Search among crystals that contain tin for a specified value of the formation energy

A formation energy of -1.801 eV/atom, within 0.090 eV/atom, is sought among 11 crystals that contain tin. For this purpose, the candidates are calculated individually with Quantum ESPRESSO at the PBE level. For all candidates, the mean atomic mass is available beforehand. The values are listed below.

```
candidate          mean atomic mass (u)
La3Sn2N3O4 (Immm)                    63
BaHfSnPbO6 (I-4)                     74
Ge4Sn (I-4m2)                        82
Si2GeSn3O12 (P1)                     38
ZnCuSn (Fmmm)                        83
Si3Ge2Sn5 (R3m)                      82
Sn3As4 (Fd-3m)                       94
Hg4SnTeSe4 (R3m)                    136
In3Sn2 (C2/m)                       116
HfW2SnO10 (Cm)                       59
TiSnS4 (Imma)                        49
```

The choice of the next candidate was guided by earlier results for crystals that contain tin, according to which the formation energy mostly rises with the mean atomic mass.

Starting with Hg4SnTeSe4, a value of -0.119 eV/atom is obtained. With the result above the target, Sn3As4 is selected next for its lower mean atomic mass of 94 u. This yields 0.127 eV/atom. The result for Sn3As4 moved away from the target, contrary to the rule of thumb, so the mean atomic mass alone does not determine the outcome. The search is continued. Since the value is too high, the search moves to a lower mean atomic mass. For TiSnS4, with 49 u, -0.773 eV/atom is obtained. A crystal with a lower mean atomic mass is required because the result lies above the target. Si2GeSn3O12, with a mean atomic mass of 38 u, is calculated next and gives -1.788 eV/atom. A value of -1.788 eV/atom is obtained for Si2GeSn3O12, which meets the target after four runs.